Using r2SCAN in the unnamed plane-wave code, we calculate the change in volume per atom of 9 oxygen-doped crystals that contain nitrogen one at a time until we find one at 1.3 %, within 0.1 %. For each candidate, the distance to the site's neighbours is known from previous calculations, as listed below.

\begin{tabular}{lrrr}
\hline
candidate & crystal structure & defect & mean distance to neighbours (Å) \\
\hline
YAl2N3 & P2\_1/m & O-doped, cell of 24 atoms & 2.28 \\
AlGa3In2N6 & P3m1 & O-doped, cell of 48 atoms & 2.06 \\
Zn3N2 & Ia-3 & O-doped, cell of 40 atoms & 2.21 \\
Ti5C2N3 & C2/m & O-doped, cell of 30 atoms & 2.20 \\
Hf5C3N2 & R-3m & O-doped, cell of 30 atoms & 2.39 \\
Ti2N & I4\_1/amd & O-doped, cell of 30 atoms & 2.08 \\
Zr4Hf3N7 & C2/m & O-doped, cell of 28 atoms & 2.35 \\
MgZnSi2N4 & Pc & O-doped, cell of 32 atoms & 1.72 \\
HfNbCN & R3m & O-doped, cell of 28 atoms & 2.36 \\
\hline
\end{tabular}

Among oxygen-doped crystals that contain nitrogen, a larger distance to the site's neighbours has mostly gone together with a smaller change in volume per atom in earlier results. That trend helps decide which candidate to try next.

Our first calculation was for O-doped YAl2N3. Its change in volume per atom is −1.2 %. That is too low, so the next candidate should have a smaller distance to the site's neighbours. We chose O-doped MgZnSi2N4, whose distance to the site's neighbours is 1.72 Å, and it gives 1.3 %. This crystal is the one we were looking for, so the search stops here.